## Which biaxial strain in the (0001) plane gives HfMoTeSe3 (P3m1) the density we want

This search looks for the biaxial strain in the (0001) plane that gives HfMoTeSe3 (P3m1) a density of 7.439 g/cm³, within 0.020 g/cm³. All runs use rev-vdW-DF2 in VASP 6.6.1. The available settings are 0, +1, +2 and +3 %, and no others can be run.

The first result, at 0 %, is 7.540 g/cm³. Running +2 % next gives 7.320 g/cm³. The choice of side comes from the fact that stretching a crystal usually lowers its density, and the value before it was too high.

Drawing a straight line through the last two results puts the target near +0.9 %. We run the closest setting, +1 %, and get 7.427 g/cm³. With that, the result is inside the tolerance and no further runs are needed.